Goal: an effective electron mass of 0.174 mₑ, with a tolerance of 0.009 mₑ. Candidates: 11 crystals of three elements. Method: RPBE+D3 in VASP 6.6.1, one crystal per run.

The minimum direct gap of every candidate is known from earlier calculations and listed below.

| candidate | structure | minimum direct gap (eV) |
|---|---|---|
| GaBP2 | P-4m2 | 0.8 |
| In2SeS | Pmn2_1 | 1.5 |
| Ga3AlAs4 | Amm2 | 0.7 |
| AlB3As4 | P-43m | 0.9 |
| AlInAs2 | Pmn2_1 | 0.6 |
| Al4SbAs3 | P3m1 | 0.7 |
| InAlSb2 | Pmn2_1 | 0.4 |
| Al2SbAs | P-4m2 | 0.8 |
| MgZn2O3 | I-4m2 | 1.5 |
| InAlN2 | Pmn2_1 | 1.0 |
| AlInP2 | Pmn2_1 | 1.6 |

Among crystals of three elements, those with a larger minimum direct gap mostly have a larger effective electron mass, according to earlier results. The choice follows that.

1. First up: In2SeS. Result: 0.273 mₑ.
2. Above target, so InAlN2 is chosen for its smaller minimum direct gap of 1.0 eV. It yields 0.179 mₑ.

The search ends here, after two runs. This crystal is the one sought.